Search for the number of layers that gives PbI2 (P6_3mc) a target ionisation energy

At which number of layers does PbI2 (P6_3mc) have an ionisation energy of 6.59 eV? A deviation of up to 0.01 eV is accepted. The search uses LDA calculations run in Quantum ESPRESSO. The crystal structures had been relaxed with r2SCAN+D3(BJ) before these calculations. No runs can be made at settings other than 1, 2, 3 and 4 layers.

At 4 layers, the first run gives 6.43 eV. Run 1 used the outermost setting. The value was below the target. Settings past this end do not exist. The search therefore continues inward with 3 layers. This run gives 6.48 eV. The last change helped but fell short. The next setting, 2 layers, lies further in the same direction. It gives 6.53 eV. The target is still ahead in the same direction. The run at 1 layer gives 6.59 eV. The tolerance is met. The search concludes with four runs in total.